The aim is to find the biaxial strain in the (0001) plane at which the minimum direct gap of Si3N4 (P31c) reaches 4.8 eV, within 0.1 eV. This is determined with PBEsol calculations in VASP 6.6.1. Runs are available at -3.6, -2.4, -1.2 and 0 % and at no intermediate or further settings.

The run at 0 % is the first and gives 4.6 eV.
The first run used a setting at one end of the available range, and the result was too low. Only settings on one side are therefore left, and -1.2 % was run next. It gave 4.8 eV.
Since this is close enough to 4.8 eV, the search is complete.